### A target band gap among crystals that contain gallium

This brief searches 11 crystals that contain gallium for a band gap of 3.51 eV within 0.10 eV. Candidates are calculated one by one with r2SCAN+rVV10 in VASP. The crystal structures had been relaxed beforehand with r2SCAN.

Listed below is the mean atomic mass of each candidate, known beforehand.

<table>
<tr><th>candidate</th><th>mean atomic mass (u)</th></tr>
<tr><td>AlGaAsN (P1)</td><td>46.4</td></tr>
<tr><td>GaSb (zinc blende)</td><td>95.7</td></tr>
<tr><td>GaAgTeSe (Cm)</td><td>96.0</td></tr>
<tr><td>GaInCdTe4 (P222)</td><td>115.3</td></tr>
<tr><td>AlGaIn8As10 (Cm)</td><td>88.2</td></tr>
<tr><td>LuGaIn2O6 (P-6m2)</td><td>57.0</td></tr>
<tr><td>GaAlN2 (Pmc2_1)</td><td>31.2</td></tr>
<tr><td>Sc3GaN4 (P-6m2)</td><td>32.6</td></tr>
<tr><td>GaAl3N4 (Cm)</td><td>25.8</td></tr>
<tr><td>Ga2In2Sb3As (Pm)</td><td>101.2</td></tr>
<tr><td>GaSb (rock salt)</td><td>95.7</td></tr>
</table>

Among crystals that contain gallium, a higher mean atomic mass has mostly gone with a smaller band gap in earlier results. The choice follows this.

Candidate one is GaAl3N4: 4.08 eV.

Too high, so the search moves to a higher mean atomic mass and takes Sc3GaN4, with 32.6 u. The result is 1.72 eV.

A straight line through the last two results puts the target at a mean atomic mass of about 27.4 u. Of those left, GaAlN2 comes nearest (31.2 u) and gives 3.54 eV.

Close enough to 3.51 eV, so this crystal is the one looked for.